### Finding the pressure that gives C (R-3m) a target density

The aim is to find the pressure at which C (R-3m) has a density of 2.368 g/cm³ to within 0.009 g/cm³, using rev-vdW-DF2 in Quantum ESPRESSO 7.5. Only 0, 1, 2, 3 and 4 GPa can be used as settings for the runs.

Starting at 1 GPa, we obtain 2.280 g/cm³. The current value is too low. As pressure raises the density, 2 GPa is the sensible next step, and it gives 2.324 g/cm³. From the last two runs, a linear estimate gives roughly 3.0 GPa. The run at 3 GPa, the closest available, yields 2.363 g/cm³. That meets the tolerance, and the search finishes after three runs.